The search described below seeks the pressure at which RuO4 (P-43n) has a volume per atom of 13.3 Å³, within 0.1 Å³, with every run done with r2SCAN+D3(BJ) in VASP 6.6.1. Runs are available at 0, 0.5, 1 and 2 GPa and at no other settings, which means the setting in question can only be one of these.

The first run, at 0 GPa, gives 14.5 Å³. It is known that pressure lowers the volume per atom. With the current value too high, this pointed the search toward 1 GPa, and the run there gave 13.8 Å³. Drawing a straight line through the two most recent points puts the target at roughly 1.71 GPa, and the run at 2 GPa, the nearest available setting, yields 13.3 Å³. The result is within the tolerance of the target, which concludes the search.